Finding the thickness of a film with (11-20) faces that gives AlAs (wurtzite) a wanted ionisation energy

At which thickness of a film with (11-20) faces does the ionisation energy of AlAs (wurtzite) reach 5.734 eV, within 0.004 eV? To answer this, calculations with r2SCAN in VASP are run at several settings. For this question we are restricted to runs at 6, 10, 14 and 18 Å.

At 14 Å, the initial run gives a value of 5.634 eV. The result is too low, but a single run leaves the direction open. A second calculation at 10 Å gives 5.726 eV. The direction was correct but the step not large enough, so we continue to 6 Å, which gives 5.737 eV. The result is close enough to the target value of 5.734 eV to fall within the tolerance, and the search is complete after three runs.